Searching among crystals of two elements for a chosen minimum direct gap

Which of 14 crystals of two elements has a minimum direct gap of 1.98 eV, within 0.10 eV? Calculations with RPBE+D3 in GPAW 26.7.0, one candidate at a time, can find out. Structural relaxation was done beforehand, with PBE. Known values of mean atomic mass for all candidates are collected below.

| candidate | structure | mean atomic mass (u) |
|---|---|---|
| Ge3N4 | P6_3/m | 39.1 |
| MgS | wurtzite | 28.2 |
| ZnS | wurtzite | 48.7 |
| Al2O3 | C2/m | 20.4 |
| SiO2 | P3_221 | 20.0 |
| SiC | P3m1 | 20.0 |
| Si3N4 | P31c | 20.0 |
| SiC | zinc blende | 20.0 |
| In2O3 | C2/m | 55.5 |
| ZnTe | zinc blende | 96.5 |
| CdS | wurtzite | 72.2 |
| Al2S3 | P6_1 | 30.0 |
| NaO | P-62m | 19.5 |
| Si3N4 | P6_3/m | 20.0 |

Earlier results for crystals of two elements show that those with a higher mean atomic mass mostly have a smaller minimum direct gap, which helps guide the choice. First up is In2O3, with a result of 0.75 eV. Since the value is below the target, Ge3N4 follows, its mean atomic mass of 39.1 u being lower. It returns 1.95 eV. That matches the target of 1.98 eV, so this crystal is the one sought.